Target: a minimum direct gap of 1.238 eV for Sn4SeS7 (P3m1), within 0.010 eV, set by biaxial strain in the (0001) plane. Runs use PBE+D3(BJ) in VASP. Settings other than -1.2, 0, +1.2 and +2.4 % are not available.

First run: +1.2 %, with 1.142 eV.
The value is too low. With only one run, the direction is unknown, so -1.2 % is tried next and gives 1.233 eV.
The result is within the tolerance, so the search stops here, after two runs.